Search for a specified mean nearest-neighbour distance among crystals that contain strontium

Calculations with LDA in GPAW are used to search 11 crystals that contain strontium for a mean nearest-neighbour distance of 2.77 Å, within 0.03 Å. One candidate is calculated at a time. The mean atomic masses of the candidates are known beforehand and are tabulated below.

| candidate | mean atomic mass (u) |
|---|---|
| SrAl2Ag2 (I4/mmm) | 71.46 |
| SrLi2GeS4 (I-42m) | 37.80 |
| SrAl2Si2 (P-3m1) | 39.55 |
| BaSrFeH6 (F-43m) | 31.87 |
| SrFe2As2 (I4/mmm) | 69.83 |
| Sr2HfTiO6 (I4/m) | 49.76 |
| Sr2ZrTiO6 (Fm-3m) | 41.03 |
| SrCd2Si2 (I4/mmm) | 73.72 |
| Sr3SbN (Pm-3m) | 79.73 |
| SrZn5 (P6/mmm) | 69.09 |
| SrTiO3 (I4/mcm) | 36.70 |

Previous results for crystals that contain strontium suggest that a higher mean atomic mass is mostly accompanied by a larger mean nearest-neighbour distance. The next candidate is chosen on this basis. A first calculation, for SrAl2Si2, gives 2.62 Å. The result lies below the target, so Sr2HfTiO6 is taken next because of its higher mean atomic mass of 49.76 u. It gives 2.08 Å. Against the expected tendency, Sr2HfTiO6 gives a result further from the target. The mean atomic mass evidently does not determine the outcome on its own, and the search proceeds. With the result too low, a candidate with a higher mean atomic mass is selected, namely SrCd2Si2 at 73.72 u. It yields 2.68 Å. A linear estimate from the last two results places the target near a mean atomic mass of 77.31 u. The closest remaining candidate is Sr3SbN, at 79.73 u. Its result is 2.75 Å. The crystal sought has thus been found after four runs.